For PbSbAsO6 (P312), we search for the biaxial strain in the (0001) plane that brings the volume per atom to 13.65 Å³, accepting any result within 0.02 Å³. All runs use PET-MAD-S 1.6 in UPET. Runs are available at -1, 0, +1 and +2 % and at no other settings.

Starting at 0 %, we get a result of 13.80 Å³.
The value obtained so far is too high. Since stretching a crystal usually gives it more volume, the next run uses -1 %, which gives 13.66 Å³.
The result is close enough to the target of 13.65 Å³, and no further runs are needed.